# Finding the biaxial strain in the (0001) plane that gives InSe (P6_3/mmc) a chosen volume per atom

Let us ask at what biaxial strain in the (0001) plane the volume per atom of InSe (P6_3/mmc) equals 28.5 Å³, allowing a tolerance of 0.1 Å³. The answer comes from calculations with PBE+D3, made in CP2K. Calculations are available only at the following settings: -4.5, -3, -1.5 and 0 %.

The search starts at 0 %, where the calculation gives 30.3 Å³. The value so far is too high. Since stretching a crystal usually gives it more volume, the next setting lies on the side that corrects this, and it is −3 %. It gives 29.1 Å³. A linear estimate from the last two runs places the target near −4.5 %. We take the nearest available setting, −4.5 %, and obtain 28.5 Å³. The target of 28.5 Å³ is thus met within the tolerance, and the search ends.